The question is which of 10 crystals that contain silicon has a minimum direct gap of 0.83 eV, within 0.20 eV. The minimum direct gap is calculated with SCAN in VASP, one candidate at a time. The geometries come from a prior relaxation with PBE. The mean atomic mass of each candidate is already known and is listed below.

```
candidate        mean atomic mass (u)
SiGe (Pmma)                      50.4
SiO2 (P4_12_12)                  20.0
Si5GeN8 (Pm)                     23.2
ZnSiCl6 (R-3)                    38.3
ZrSiC2 (P6_3mc)                  35.8
Si5Ge (Imm2)                     35.5
Lu2Si2O7 (C2/m)                  47.1
Si9Ge (R3m)                      32.5
SiGeO4 (R-3m)                    27.5
MgSiN2 (R-3m)                    20.1
```

Earlier results for crystals that contain silicon point to a rule that holds for most of them: a higher mean atomic mass goes with a smaller minimum direct gap. The candidates were picked on that basis. For Lu2Si2O7, the first candidate, the result is 5.27 eV. That is too high, so the next candidate has a higher mean atomic mass: SiGe, at 50.4 u. It gives 0.81 eV. This is the crystal in question. The search is finished after two runs.